Finding the pressure that gives Al4Ni (C2/m) a chosen volume per atom

We look for the pressure at which Al4Ni (C2/m) has a volume per atom of 14.0 Å³, within 0.1 Å³, using PBE in SIESTA 5.4.2. Runs are possible only at the following settings: 0, 5, 10 and 15 GPa.

Our first run is at 0 GPa. It yields 14.6 Å³. So far the result is too high, and pressure lowers the volume per atom. That points to 5 GPa as the next setting. It gives 14.0 Å³. This meets the target of 14.0 Å³ within the tolerance, so no further runs are needed. In total the search took two runs.